Which pressure gives BP (wurtzite) a band gap of 1.527 eV, within 0.020 eV? Runs with mBJ in VASP settle it. The calculations use structures relaxed previously with PBEsol. The available settings are 0, 4, 8 and 16 GPa, and no others.

We start at 0 GPa and obtain 1.925 eV.

Since the first run, at an extreme setting, came out too high, the search can only move in one direction. 8 GPa is next and yields 1.716 eV.

A straight line through the last two results points to roughly 15.2 GPa. We take 16 GPa, the nearest setting available, and get 1.529 eV.

The result is close enough to 1.527 eV, and the search ends here.